Looking for the right maximum zone-centre phonon frequency without LO shift among crystals of space group Imm2

Here we have 11 crystals of space group Imm2, and we want the one whose maximum zone-centre phonon frequency without LO shift is 213.05 cm⁻¹, within 30.00 cm⁻¹. We'll compute maximum zone-centre phonon frequency without LO shift candidate by candidate with GFN1-xTB in tblite.

We start from the mean atomic mass of each candidate, which is already known:

| candidate | mean atomic mass (u) |
|---|---|
| Ga2InAsP2 | 65.2 |
| Si4GeSn | 50.6 |
| Ga5AsP4 | 54.7 |
| Ga5SbAs4 | 77.0 |
| B3PN2 | 15.2 |
| In4BAsP4 | 66.9 |
| Si8GeC | 30.9 |
| GaB3P2N2 | 24.0 |
| In5SbAs4 | 99.6 |
| Al2GaAsP2 | 43.4 |
| B7As2P3N2 | 24.7 |

For crystals of space group Imm2, a higher mean atomic mass has mostly gone with a lower maximum zone-centre phonon frequency without LO shift in earlier results, so that's a useful guide here.

First up is Al2GaAsP2: 396.53 cm⁻¹. Too high. Next is Ga5AsP4, whose mean atomic mass is higher at 54.7 u, and it gives 337.98 cm⁻¹. A straight line through the last two results puts the target at a mean atomic mass of about 78.8 u. The closest remaining candidate is Ga5SbAs4, at 77.0 u, and it gives 229.59 cm⁻¹. So the search stops here: this crystal is the one, found after three runs.